A search among crystals of three elements for a given formation energy

We look for a crystal among 15 crystals of three elements whose formation energy is -0.51 eV/atom, to within 0.08 eV/atom. Each candidate is calculated in turn with r2SCAN-L, using VASP. To guide the choice, the table below gives the known mean atomic mass of every candidate.

\begin{tabular}{lr}
\hline
candidate & mean atomic mass (u) \\
\hline
Ti3C2N (I4/mmm) & 30.3 \\
TiMoN2 (P312) & 43.0 \\
HfMoN2 (P312) & 75.6 \\
TiCu4Pt (F-43m) & 82.9 \\
B3Sb2P (Cmc2\_1) & 51.2 \\
Co2IrSn3 (Cmmm) & 111.0 \\
SrLiO2 (P4/mmm) & 31.6 \\
Zr3TaC4 (Pm-3m) & 62.8 \\
CaZrF6 (Fm-3m) & 30.7 \\
HfTi2N (Cmmm) & 72.1 \\
Hf3TaC4 (Pm-3m) & 95.6 \\
Pd4SiGe (P4/mmm) & 87.7 \\
TaNbN (P4/nmm) & 96.0 \\
TaCrN (P4/nmm) & 82.3 \\
Al4Ni3Ag (Cmmm) & 49.0 \\
\hline
\end{tabular}

Among crystals of three elements, a higher mean atomic mass has mostly gone together with a higher formation energy in earlier results. The search uses this as a guide.

A first calculation, for Ti3C2N, yields -1.33 eV/atom.

The result lies below the target. We therefore move to a higher mean atomic mass and calculate B3Sb2P (51.2 u), which yields 0.10 eV/atom.

From a linear estimate through the last two results, the target lies near a mean atomic mass of 42.3 u. The closest remaining candidate is TiMoN2, at 43.0 u, which gives -1.11 eV/atom.

Following a straight line through the last two results, the target should lie near a mean atomic mass of 47.1 u. The closest remaining candidate, Al4Ni3Ag at 49.0 u, gives -0.47 eV/atom.

It matches the target of -0.51 eV/atom within the tolerance, and the search stops after four runs.